The question was at which biaxial strain in the (001) plane the density of Pb2SeS (P4/mmm) reaches 7.714 g/cm³, to within 0.030 g/cm³. I've tried to answer it with SCAN calculations in GPAW 26.7.0. I should mention that I'm limited to -2.4, -1.2, 0, +1.2 and +2.4 %, and runs at any other setting aren't possible.

At +2.4 %, the starting point, the result was 7.535 g/cm³.

Because stretching a crystal usually lowers its density, a value that is too low tells you which side of the range to search. I therefore went to +1.2 % and got 7.693 g/cm³.

That falls within the tolerance, so no further runs were needed.